This section looks for a refractive index of 2.3, within 0.1, among 14 crystals of three elements. We compute the refractive index of each candidate separately, with PBE in VASP.

The following table lists the minimum direct gap of the candidates. All values come from earlier calculations.

| candidate | structure | minimum direct gap (eV) |
|---|---|---|
| Al3InN4 | C2/m | 2.92 |
| BaLiF3 | cubic perovskite | 6.67 |
| Cs2PbF6 | Fm-3m | 3.74 |
| NaAu3O2 | P-3m1 | 1.53 |
| Hf2GeO6 | C222 | 4.49 |
| KNbF6 | P4_2/mcm | 5.47 |
| Li2BrCl | R-3m | 5.02 |
| Si2CO6 | C2 | 6.24 |
| Si3SnO8 | C2/m | 3.05 |
| TaAgO3 | cubic perovskite | 2.22 |
| Na4BrCl3 | I4/mmm | 4.71 |
| BaMgS2 | R-3m | 2.53 |
| Sc3AlO6 | R3 | 4.40 |
| Mg3Se2S | P3m1 | 2.59 |

Among crystals of three elements, earlier results link a larger minimum direct gap to a lower refractive index in most cases. This guides the search.

BaLiF3 is calculated first. It gives 1.6. This is too low. So a crystal with a smaller minimum direct gap is next: Cs2PbF6, with a minimum direct gap of 3.74 eV. It gives 1.5. For Cs2PbF6, the value moved away from the target, contrary to the rule of thumb. The minimum direct gap alone does not decide the result. We continue. Since the result is too low, NaAu3O2 comes next. Its minimum direct gap of 1.53 eV is smaller. The calculation gives 2.4. This is the crystal that was looked for. The search took three runs.